A search among crystals that contain indium for a target minimum direct gap

The question considered here is which of 8 crystals that contain indium reaches a minimum direct gap of 3.3 eV to within 0.1 eV. Calculations in VASP with G0W0@PBE address it, candidate by candidate. The crystal structures used in these calculations had previously been relaxed with PBEsol. The following table lists the known mean atomic mass of each candidate.

```
candidate    structure  mean atomic mass (u)
CsInO2        P6_3/mmc                    70
LiInTe2          I-42d                    94
Ga2In2AsP3          Pm                    67
Al3InSb2As2       Amm2                    74
Al2GaInP4         Pmm2                    45
In2Si2O7          C2/m                    36
AlGaInAs3         Imm2                    73
ScInN2            R-3m                    47
```

Earlier results for crystals that contain indium show that those with a higher mean atomic mass mostly have a smaller minimum direct gap. This tendency guides the choice of candidates here.

The search begins with Al3InSb2As2, for which the calculation gives 0.9 eV. The result is below the target, which points to a crystal with a lower mean atomic mass. For In2Si2O7, with a mean atomic mass of 36 u, the value obtained is 5.0 eV. A straight line through the last two results places the target at a mean atomic mass of about 52 u. Of the remaining candidates, ScInN2 comes nearest, with 47 u, and it gives 3.3 eV. With this result, the crystal sought has been found, the target of 3.3 eV having been met after three runs.